## Finding the right share of Ce replaced by Hf for the mean nearest-neighbour distance of CeO2 (fluorite)

We looked for the share of Ce replaced by Hf that brings the mean nearest-neighbour distance of CeO2 (fluorite) to 2.298 Å, with a tolerance of 0.020 Å, using r2SCAN in VASP 6.6.1. The runs were limited to 0, 25, 50, 75 and 100 %, so no other settings were available to us.

The run at 100 % comes out at 2.180 Å. The value from the first run, at the extreme setting, was too low. With only one direction left to go, we moved on to 50 %. This run gave 2.235 Å. We moved in the right direction, just not far enough. Going on to 0 % gives 2.353 Å. Following a straight line through the two latest points, the target should be at roughly 23 %. At 25 %, the closest setting available, we get 2.259 Å. The target of 2.298 Å lies between the results for 0 % and 25 %, which are neighbouring settings, but neither result is within the tolerance. The closest one is 25 % with 2.259 Å. A straight line between the two results would reach the target at about 15 %.